At which biaxial strain in the (0001) plane does the density of MgZn4O5 (R3m) reach 4.658 g/cm³, within 0.010 g/cm³? Calculations with PBE in VASP 6.6.1 should answer this. Calculations can be done at 0, +1.5, +3 and +4.5 % and at no other setting.

The first run, at 0 %, gives 4.919 g/cm³.

We are too high at the moment. Since stretching a crystal usually lowers its density, +1.5 % is the sensible next step. It comes out at 4.828 g/cm³.

The linear estimate from the last two runs is about +4.3 %. The closest available setting is +4.5 %, and it gives 4.653 g/cm³.

That matches 4.658 g/cm³ within the tolerance, so no more runs are needed.